Searching over pressure for a target density in TaIrO4 (P2_1/c)

The aim here is to find the pressure that gives TaIrO4 (P2_1/c) a density of 11.98 g/cm³, within 0.04 g/cm³. I ran the calculations with r2SCAN in the unnamed plane-wave code. The available settings are 0, 5, 10, 15 and 20 GPa. No runs are possible between or beyond these values.

I began with a run at 20 GPa and got 12.50 g/cm³. The value so far is too high. Since pressure raises the density, I moved to 15 GPa, which gave 12.33 g/cm³. The last two runs put the target at about 4.7 GPa on a straight line. At 5 GPa, the nearest available setting, I got 11.98 g/cm³. The value of 11.98 g/cm³ at 5 GPa is close enough to 11.98 g/cm³. In total I needed three runs.